Finding the share of Si replaced by Sb that gives TiSi (Pnma) a target lattice parameter c

We want to find the share of Si replaced by Sb at which TiSi (Pnma) has a lattice parameter c of 4.99 Å, to within 0.01 Å, using PBEsol in Quantum ESPRESSO 7.5. Runs are only possible at the following settings: 0, 6.25, 12.5 and 25 %.

Starting from 0 %, the result is 4.96 Å. Since the extreme setting we began with gave a value that was too low, the search could only proceed in one direction. Running 12.5 % next gave 5.02 Å. From a straight line through the previous two points, the target should lie at roughly 6.3 %. Running at the nearest setting, 6.25 %, gives 4.99 Å. With that, the result sits within the tolerance of the target, and the search closes after three runs.